Question: which of the 12 crystals that contain silicon has a density of 4.20 g/cm³, within 0.20 g/cm³? I calculate the density with vdW-DF-C09 in SIESTA, one candidate at a time. Known mean atomic mass of each candidate:

```json
[
  {"candidate": "BaZrAl4Si4", "structure": "P2/m", "mean atomic mass (u)": 44.88},
  {"candidate": "Ni2PtRu2Si10", "structure": "R3m", "mean atomic mass (u)": 53.03},
  {"candidate": "Si3Ge3N8", "structure": "Pm", "mean atomic mass (u)": 29.59},
  {"candidate": "SiGe2Sn", "structure": "Cm", "mean atomic mass (u)": 73.01},
  {"candidate": "SiC", "structure": "R3m", "mean atomic mass (u)": 20.05},
  {"candidate": "SiGePb", "structure": "C2", "mean atomic mass (u)": 102.64},
  {"candidate": "SiO2", "structure": "rutile", "mean atomic mass (u)": 20.03},
  {"candidate": "Si3N4", "structure": "P6_3/m", "mean atomic mass (u)": 20.04},
  {"candidate": "Hf2WSiO8", "structure": "Pm", "mean atomic mass (u)": 58.07},
  {"candidate": "RuSi", "structure": "P2_13", "mean atomic mass (u)": 64.58},
  {"candidate": "CoNi3Si8", "structure": "C2/m", "mean atomic mass (u)": 38.31},
  {"candidate": "SiGeSn2", "structure": "R3m", "mean atomic mass (u)": 84.53}
]
```

Among crystals that contain silicon, a higher mean atomic mass has mostly gone with a higher density in earlier results, so I let the mean atomic mass guide my choice.

I start with Ni2PtRu2Si10: 5.99 g/cm³.

The result is too high. Next is Si3Ge3N8, with a mean atomic mass of 29.59 u, which is lower. It gives 4.23 g/cm³.

That is the one. I stop here.